# Finding the strain along [100] under uniaxial stress that gives Lu2Si2O7 (C2/m) a chosen minimum direct gap

Our task is to find the strain along [100] under uniaxial stress that brings the minimum direct gap of Lu2Si2O7 (C2/m) to 5.076 eV, within 0.010 eV. Each trial is a calculation with revPBE+D3, run in SIESTA 5.4.2. The crystal structures were relaxed beforehand with PBEsol, a different method from the one used for these values. Not every setting can be computed. The runs are limited to -2.4, -1.2, 0, +1.2 and +2.4 %.

The first run, at +1.2 %, gives 4.929 eV. That is too low. One run does not show which way to go, so a second run follows at -1.2 %. It gives 5.039 eV.

Following the straight line through the last two runs leads to about -2.0 %. So the next run is at -2.4 %, which yields 5.079 eV. This meets the target of 5.076 eV within the tolerance. The search took three runs.